# Minimum direct gap of GaAs (wurtzite) as a function of thickness of a film with (10-10) faces

For GaAs (wurtzite), which thickness of a film with (10-10) faces gives a minimum direct gap of 1.80 eV, within 0.06 eV? Each run is a PBE calculation in GPAW. The set of possible settings is fixed. It consists of 3.5, 7, 10.6 and 14.1 Å.

The first run is at 14.1 Å. It gives 0.70 eV. The first run used a setting at one end of the range. Its result was too low. Only settings on one side remain. The next run uses 10.6 Å and gives 0.87 eV.

The value moved toward the target but did not reach it. A run further on, at 7 Å, gives 1.13 eV. The step was in the right direction. It was too small. At 3.5 Å the value is 1.80 eV. The result is close enough to the target 1.80 eV. No further run is needed.